We want to find the share of Na replaced by K that brings the longitudinal speed of sound of NaCl (rock salt) to 4.61 km/s, within 0.03 km/s. The longitudinal speed of sound is calculated with PBEsol, using Quantum ESPRESSO. The available settings are limited to 0, 25, 50, 75 and 100 %, and no runs are possible between or beyond them.

At 75 %, the first calculation gives 4.11 km/s.

That is below the target, but one point does not tell which way to go. A run at 25 % gives 4.40 km/s.

The value approached the target without reaching it, so the next run moves on to 0 %. It gives 4.59 km/s.

This meets the tolerance, and no further runs are needed.